Screening crystals of space group P2/m that contain platinum for a desired Young's modulus

Among 10 crystals of space group P2/m that contain platinum, one with a Young's modulus of 143.71 GPa within 4.00 GPa is sought. Candidates are calculated one after the other with MACE-MPA-0 using MACE 0.3.16. The following table lists the formation energy of the candidates, taken from earlier calculations.

```
candidate,formation energy (eV/atom)
Fe2CoPt,-0.0530
Al3Cu3AgPt5,-0.6004
Cu2PdPtO4,-0.5014
Al8CoNi4Pt,-0.6408
Al2CuPt,-0.4914
Co4Ni8PdPt,0.0553
AlAgPt2W12,0.0915
Fe5Co2NiPt2,-0.0746
NiPtMo2,0.0102
Co4PdPt2Rh,0.0170
```

Among crystals of space group P2/m that contain platinum, a higher formation energy has generally been found to accompany a higher Young's modulus in earlier results. The selection of candidates is guided accordingly.

The calculation for NiPtMo2, taken first, gives 187.70 GPa. This value is too high, so a crystal with a lower formation energy is considered next: Fe5Co2NiPt2, whose formation energy is −0.0746 eV/atom. It gives 184.69 GPa. Since the result exceeds the target, the next candidate is chosen with a lower formation energy. This is Al2CuPt, with a formation energy of −0.4914 eV/atom, and its calculation yields 144.51 GPa. With this result, the crystal sought has been found, the target of 143.71 GPa having been met after three runs.